### Solution: choosing the biaxial strain in the (111) plane that gives WS3 (ReO3 type) its wanted maximum zone-centre phonon frequency without LO shift

Sought is the biaxial strain in the (111) plane that brings the maximum zone-centre phonon frequency without LO shift of WS3 (ReO3 type) to 400.3 cm⁻¹, to within 4.0 cm⁻¹, as calculated with PET-OMAD-S in UPET. At settings other than -2.4, -1.2, 0, +1.2 and +2.4 %, no runs are possible.

At +1.2 %, the first run gives 389.4 cm⁻¹.

Since the value is too low and a single run gives no direction, a second run follows at -1.2 %, with 412.1 cm⁻¹.

By a linear estimate from the last two runs, the target lies near 0.0 %. The closest setting available, 0 %, gives 392.1 cm⁻¹.

Conclusion: no setting meets the target. -1.2 % and 0 % are neighbours, and the target of 400.3 cm⁻¹ falls between their results without either coming within the tolerance. Closest is 0 % at 392.1 cm⁻¹, and linear interpolation puts the target near -0.5 %.